## Screening films that contain manganese for a prescribed work function

Among 8 films that contain manganese, we seek one with a work function of 4.46 eV within 0.02 eV. The work function is calculated for one candidate at a time with LDA in SIESTA.

The mean nearest-neighbour distance of each candidate, known from earlier calculations, is listed below.

| candidate | crystal structure | film | mean nearest-neighbour distance (Å) |
|---|---|---|---|
| MnNiSb(110) | half-Heusler | 10.3 Å | 2.4429 |
| MnZn2Ni3(110) | – | 12 Å, Mn at the surface | 2.4080 |
| Mn2Fe3Ni5(110) | – | 9 Å, Mn at the surface | 2.4095 |
| MnFe2N3(110) | – | 9 Å, Mn at the surface | 1.7700 |
| MnFe(110) | CsCl type | 5.9 Å | 2.3241 |
| MnFe2Co3(010) | – | 12 Å, Mn at the surface | 2.3583 |
| MnPtSb(110) | half-Heusler | 6.6 Å | 2.5842 |
| MnAu2(001) | I4/mmm | 13.0 Å | 2.7061 |

As earlier results for films that contain manganese show, candidates whose mean nearest-neighbour distance is larger usually have a work function that is smaller. The search is steered by this trend.

The initial candidate, Mn2Fe3Ni5(110), returns a work function of 4.28 eV.

This result is too low, so a crystal with a smaller mean nearest-neighbour distance is chosen next: MnFe(110), with a mean nearest-neighbour distance of 2.3241 Å. It gives 5.01 eV.

A straight line through the last two results places the target at a mean nearest-neighbour distance of about 2.3884 Å. Among the remaining candidates, MnZn2Ni3(110) (2.4080 Å) comes closest and gives 4.46 eV.

With this result, the desired crystal has been found after three runs in total.